To find at which pressure the density of Ta2O5 (C2/c) comes to 9.439 g/cm³, within 0.030 g/cm³, we ran calculations with r2SCAN+rVV10+SOC in the unnamed plane-wave code. The available settings are limited to 0, 3, 6 and 9 GPa, and no runs are possible between or beyond them.

The first run, at 3 GPa, gives 9.081 g/cm³. With the result too low, the choice of the next setting follows from the fact that pressure raises the density. Running 9 GPa gives 9.435 g/cm³. The value falls within the tolerance of the target, which completes the search in two runs.